From 11 crystals that contain indium, find one with a transverse speed of sound of 1.672 km/s, to within 0.090 km/s. Candidates are calculated singly with PET-MAD-S 1.6 in UPET 0.3.1.

The table gives the known mean atomic mass of the candidates:

| candidate | structure | mean atomic mass (u) |
|---|---|---|
| Ga2In3As2P3 | Cm | 72.67 |
| Y2ScInN4 | Pmmm | 49.20 |
| AlInS3 | P6_3/mmc | 47.60 |
| InCuAg2 | Pmm2 | 98.53 |
| GaIn2B3Sb6 | P3m1 | 88.53 |
| Al5InSb2As4 | Pm | 66.08 |
| AlGa2InSb4 | P3m1 | 96.04 |
| YAlIn2N4 | Cm | 50.19 |
| ScAl2InN4 | Pm | 33.72 |
| Al2GaIn2P5 | R3m | 50.82 |
| YSc2InN4 | P4mm | 43.71 |

Among crystals that contain indium, a higher mean atomic mass has mostly gone with a lower transverse speed of sound in earlier results, so the search uses this as a guide. First comes ScAl2InN4. Its transverse speed of sound is 4.160 km/s. To bring the value down, AlGa2InSb4 is taken next, since its mean atomic mass is higher (96.04 u). The result is 2.241 km/s. Since the value is too high, the search moves to a higher mean atomic mass. The choice is InCuAg2 (98.53 u), which gives 1.708 km/s. That matches the target of 1.672 km/s, and the search stops after three runs.